For Ti2AlMoC2 (P6_3mc), the pressure giving a density of 5.531 g/cm³ within 0.010 g/cm³ is searched for, using PBE as implemented in VASP 6.6.1. The settings considered here are restricted to 0, 2.5, 5 and 7.5 GPa.

The first run, at 2.5 GPa, yields 5.458 g/cm³.

It is known that pressure raises the density. With the current value too low, the calculation was therefore repeated at 5 GPa, which yielded 5.528 g/cm³.

With this value, the target of 5.531 g/cm³ is met within the tolerance, so the search was ended after two runs.